## Searching crystals of space group I4/mmm for a wanted minimum direct gap

Among 10 crystals of space group I4/mmm, which one reaches a minimum direct gap of 1.5 eV, to within 0.1 eV? Candidates are calculated one by one with r2SCAN in the unnamed plane-wave code. Before these calculations, all structures were relaxed with PBEsol.

For all candidates the mean atomic mass is known in advance:

| candidate | mean atomic mass (u) |
|---|---|
| Tl2Pb3O5F2 | 95.70 |
| BaMn2Sb2 | 98.15 |
| Sr2ZrO4 | 47.21 |
| Ba3In2O6 | 67.06 |
| Ca4Bi2O | 84.90 |
| Ba2Ca3As2O2 | 64.08 |
| Sr2ZnH6 | 27.41 |
| BaMn2Bi2 | 133.03 |
| BaMn2As2 | 79.41 |
| Sr2TiO4 | 41.01 |

For crystals of space group I4/mmm, those whose mean atomic mass is higher have mostly had a minimum direct gap that is smaller, according to earlier results. That guides which candidate comes next.

1. I start with Sr2ZnH6, which gives 3.1 eV.
2. That is too high, so the next candidate should have a higher mean atomic mass: Ba3In2O6, with 67.06 u. It gives 2.0 eV.
3. A straight line through the last two results puts the target at a mean atomic mass of about 85.08 u. Of those left, Ca4Bi2O comes nearest (84.90 u). It gives 1.4 eV.

With this, the crystal that meets the target of 1.5 eV is found, and the search ends.